Finding the biaxial strain in the (001) plane that gives GaCuTe2 (I-42d) a chosen mean nearest-neighbour distance

Our target is a mean nearest-neighbour distance of 2.561 Å for GaCuTe2 (I-42d), within 0.001 Å. We vary the biaxial strain in the (001) plane and calculate each setting with PET-OMAD-S in UPET. The answer has to come from a fixed set of settings, because runs are possible only at -1.6, -0.8, 0, +0.8 and +1.6 %.

At 0 %, our first run yields 2.573 Å. The last value is too high, and stretching a crystal usually moves its atoms apart. So we step to -0.8 %, where the calculation returns 2.567 Å. If we draw a straight line through the last two results, it hits the target near -1.60 %. At -1.6 %, the nearest setting, we obtain 2.561 Å. This result meets the target within the tolerance, and the search ends.